## Finding the pressure for a set lattice parameter a in Cs3AuTe (P6_3/mmc)

Runs with PBEsol in VASP determine the pressure at which Cs3AuTe (P6_3/mmc) has a lattice parameter a of 8.102 Å, within 0.010 Å. Only the settings 0, 1, 2 and 4 GPa are available for this search.

The search begins at 0 GPa, which yields 8.469 Å. The value so far is too high. Since pressure usually shortens the lattice parameters, the search moves to 2 GPa, which gives 8.098 Å. This result is close enough to 8.102 Å, and the search ends after two runs. An interpolation between the runs puts the exact value of 8.102 Å near 1.98 GPa.